We look among 15 crystals of space group R-3m that contain selenium for one with a density of 5.9 g/cm³, within 0.1 g/cm³. The density is calculated for one candidate at a time, with r2SCAN in the unnamed plane-wave code. The table lists the mean atomic mass of each candidate, which is already known.

```
candidate  mean atomic mass (u)
Sc2GeSe                    60.4
InAuSe2                   117.4
BaHgSe2                   124.0
GaCuSe2                    72.8
KTe2Se6                    85.3
Sc2TeSe                    74.1
NaSbSe2                    75.7
Zr4HfSe10                  88.9
Pb2SeS                    131.4
LiInSe2                    69.9
LiAsSe2                    60.0
GeSnSe2                    87.3
InCuSe2                    84.1
InAgSe2                    95.2
Ge2SeS3                    53.4
```

Earlier results for crystals of space group R-3m that contain selenium show that a higher mean atomic mass mostly goes with a higher density. This guides the choice.

A first calculation, for Pb2SeS, gives 7.8 g/cm³. Since the value is too high, we try InAgSe2. Its mean atomic mass of 95.2 u is lower. The result is 7.0 g/cm³. Too high, so a crystal with a lower mean atomic mass is tried: NaSbSe2, at 75.7 u, which gives 4.9 g/cm³. A linear estimate from the last two results points to a mean atomic mass near 85.0 u. The closest remaining candidate is KTe2Se6 (85.3 u). Its result is 4.1 g/cm³. Against expectation, KTe2Se6 moved the result away from the target. Mean atomic mass is only part of the picture. The search continues. Since the value is too low, we try Zr4HfSe10. Its mean atomic mass of 88.9 u is higher. The result is 6.6 g/cm³. This is too high, so a crystal with a lower mean atomic mass is next: GeSnSe2, with 87.3 u. It gives 5.9 g/cm³. The result is close enough to 5.9 g/cm³, so this is the crystal looked for.